The biaxial strain in the (001) plane is varied until the calculated volume per atom of GaBP2 (P-4m2) comes within 0.02 Å³ of 15.59 Å³. All runs use PET-MAD-S 1.6 in UPET. Results may be obtained at -1.5, -1, -0.5 and 0 %, but not at intermediate or other settings.

The initial run is made at −0.5 % and gives 15.48 Å³.

At this stage the result was too low. It is known that stretching a crystal usually gives it more volume. Accordingly, the search moved to 0 %, where the calculated value was 15.59 Å³.

This satisfies the tolerance. In total the search comprised two runs.